At which pressure does the mean nearest-neighbour distance of GeSn2 (P-3m1) come to 2.635 Å, within 0.004 Å? Calculations with r2SCAN, carried out in VASP, are used to answer this. Only the settings 0, 1.5, 3 and 4.5 GPa are available for the runs.

A first run is made at 0 GPa. It gives 2.668 Å. The result so far is too high, and since pressure usually brings the atoms closer together, the setting 3 GPa is the appropriate next step. It gives 2.622 Å.

A linear estimate from the last two results places the target at about 2.2 GPa. The closest setting available, 1.5 GPa, gives 2.643 Å. The search ends without a setting that reaches 2.635 Å within the tolerance. Between the neighbouring settings 1.5 GPa and 3 GPa the target is crossed, but neither result is close enough. Of the two, 1.5 GPa comes closest with 2.643 Å. Interpolating linearly gives about 2.1 GPa.